Question: which of 12 crystals of two elements has a maximum zone-centre phonon frequency without LO shift of 145 cm⁻¹, within 10 cm⁻¹? The maximum zone-centre phonon frequency without LO shift is calculated with AM05 in VASP, one candidate at a time.

The candidates and their volume per atom, taken from earlier calculations:

```
candidate,volume per atom (Å³)
HfNb3 (P4/mmm),18.56
YZn (CsCl type),21.96
RuSi2 (fluorite),14.82
MgCu (CsCl type),15.18
BaS2 (C2/c),28.84
ZnCu (CsCl type),12.36
ScAg (CsCl type),19.44
Al2Ru (Fddd),13.68
ZrN (rock salt),11.77
BSb (zinc blende),17.91
MgAg (CsCl type),17.79
YBi (rock salt),30.39
```

In earlier results for crystals of two elements, volume per atom and maximum zone-centre phonon frequency without LO shift mostly move in opposite directions, with a larger volume per atom corresponding to a lower maximum zone-centre phonon frequency without LO shift. Candidates are chosen accordingly.

1. BaS2 is taken first. Result: 462 cm⁻¹.
2. Above target, so the next choice is YBi, with a larger volume per atom of 30.39 Å³. It yields 146 cm⁻¹.

This meets the target within the tolerance, and the search among the crystals ends here.